Biaxial strain in the (001) plane as a handle on the mean nearest-neighbour distance of Y3ScIn2N6 (Pmmm)

At which biaxial strain in the (001) plane does the mean nearest-neighbour distance of Y3ScIn2N6 (Pmmm) come to 2.3949 Å, within 0.0020 Å? Calculations with r2SCAN in VASP 6.6.1 answer this. You may choose from 0, +1, +2 and +3 %, and no other settings are possible.

We start at 0 % and obtain 2.3636 Å.

So far the result is too low, and it is known that stretching a crystal usually moves its atoms apart. The search therefore continues with +1 % and obtains 2.3775 Å.

From a linear estimate based on the last two runs, the target lies near +2.3 %. The closest setting we can use is +2 %, giving 2.3876 Å.

The last two runs, joined by a straight line, point to about +2.7 %. At +3 %, the nearest setting available, the result is 2.3950 Å.

With this, the result is within the tolerance and we stop after four runs.